Finding the pressure that gives HC2 (P2_1/c) a target minimum direct gap

A minimum direct gap of 3.151 eV, within 0.010 eV, is targeted for HC2 (P2_1/c) by varying the pressure. All runs were made in the unnamed plane-wave code with HISS. Geometries were taken from a previous relaxation with r2SCAN+D3(BJ). Runs can only be performed at the following settings: 0, 1, 2 and 3 GPa.

The first run, at 1 GPa, gives 3.221 eV. As the result is too high and the direction is not yet clear from one point, 0 GPa was tried as well. This gives 3.320 eV. From a straight line through the two most recent results, the target should be met near 1.7 GPa. The run was made at 2 GPa, the nearest possible setting, giving 3.152 eV. The result is close enough to the target of 3.151 eV, and three runs were needed in total.

A summary of all runs, in the order of execution, is given here.

```
pressure (GPa)  minimum direct gap (eV)
1                                 3.221
0                                 3.320
2                                 3.152
```